This memo tracks a search: for MgAl (R-3m), what share of Al replaced by In brings the lattice parameter a to 3.016 Å within 0.020 Å? Each run uses PET-MAD-S 1.6 in UPET 0.3.1. For this study, runs are limited to 0, 25, 50, 75 and 100 %, with nothing in between.

Starting point: 25 %, which gives 3.083 Å. Too high so far. One run is not enough to know which way to go, so a second one at 50 % follows, giving 3.165 Å. A linear estimate from the last two points puts the target near 5 %, so we run the closest setting, 0 %, and get 3.003 Å. Close enough to the target of 3.016 Å, so we are done after three runs.